Matching a target mean nearest-neighbour distance within a set of crystals that contain palladium

Among 8 crystals that contain palladium, we look for a mean nearest-neighbour distance of 2.6949 Å, give or take 0.0100 Å. The candidates are calculated one after another using PET-OMAD-S in UPET.

Below, each candidate is listed with its mean atomic mass, which we already know.

\begin{tabular}{lrr}
\hline
candidate & structure & mean atomic mass (u) \\
\hline
Cs2PdF6 & Fm-3m & 54 \\
Cs2PdBr6 & Fm-3m & 95 \\
AuPdSb8 & C222 & 128 \\
Cu2AuPdSn2 & Cmcm & 111 \\
PdIr5 & P-3m1 & 178 \\
PdIr3SiGe & Pmma & 131 \\
ZnPdPb8 & C222 & 183 \\
SrCuPdGe2 & I-4m2 & 81 \\
\hline
\end{tabular}

Among crystals that contain palladium, a higher mean atomic mass has mostly gone with a larger mean nearest-neighbour distance in earlier results, which helps us decide what to try.

We start with ZnPdPb8, whose mean nearest-neighbour distance comes out as 2.8849 Å. With the result above the target, the next choice is PdIr3SiGe, which has a lower mean atomic mass of 131 u. Its result is 2.4703 Å. The value falls short, so we look for a higher mean atomic mass. PdIr5 has 178 u and gives 2.6888 Å. That lies close enough to 2.6949 Å, so this is the crystal the search was meant to find.